It is to be determined which of 16 films with (001) faces reaches an electron affinity of 4.7 eV, with a tolerance of 0.2 eV. The calculations are run one candidate at a time in VASP, with r2SCAN. The crystal structures had been relaxed with PBEsol before these calculations. The band gap of each candidate, known from earlier calculations, is listed in the table below.

| candidate | crystal structure | film | band gap (eV) |
|---|---|---|---|
| SiGe2Br(001) | – | 10 Å, H-capped, Br at the surface | 1.002 |
| SiGe2Cl(001) | – | 10 Å, H-capped, Cl at the surface | 1.037 |
| CrO2(001) | P4_2/mnm | 5.8 Å | 1.027 |
| Mg4Sb2O(001) | I4/mmm | 21.6 Å | 0.147 |
| HfTiO4(001) | P2/c | 10.1 Å | 2.627 |
| TeO2(001) | P4_32_12 | 9.3 Å | 2.713 |
| SiO2(001) | P4_12_12 | 10.6 Å | 4.271 |
| SrO(001) | rock salt | 15.4 Å | 2.980 |
| ZrHfO4(001) | P2_1 | 10.5 Å | 2.693 |
| Na3Ag2Cl5(001) | – | 14 Å, Ag at the surface | 2.268 |
| HfO2(001) | rutile | 8.0 Å | 3.803 |
| KCl(001) | rock salt | 9.4 Å | 5.795 |
| CO2(001) | P4_12_12 | 5.6 Å | 6.008 |
| ZnO(001) | rock salt | 17.1 Å | 1.399 |
| LiBr(001) | – | 14 Å, Li at the surface | 5.844 |
| Li3Ag2Br5(001) | – | 14 Å, Ag at the surface | 1.671 |

Earlier results for films with (001) faces show that those with a larger band gap mostly have a smaller electron affinity. This was used to guide the choice of candidates. A first calculation for ZrHfO4(001) yields 1.2 eV. The result is below the target. SiGe2Br(001), whose band gap is smaller (1.002 eV), is calculated next, and 4.6 eV is obtained. The search is complete at this point. The crystal sought is this one, found after two runs.